At which biaxial strain in the (001) plane does the density of Si3Ge (P-4m2) reach 3.221 g/cm³, within 0.005 g/cm³? This is answered with PBEsol calculations in Quantum ESPRESSO 7.5. Calculations can be carried out only at the following settings: -2.4, -1.6, -0.8 and 0 %.

The first run, at −2.4 %, gives 3.257 g/cm³.

At this stage the value is too high. Given that stretching a crystal usually lowers its density, −0.8 % is the setting to try next, and it gives 3.192 g/cm³.

Using a straight line through the last two runs, the estimate is about −1.51 %. The nearest setting, −1.6 %, yields 3.224 g/cm³.

The search is complete, since this value is within the tolerance.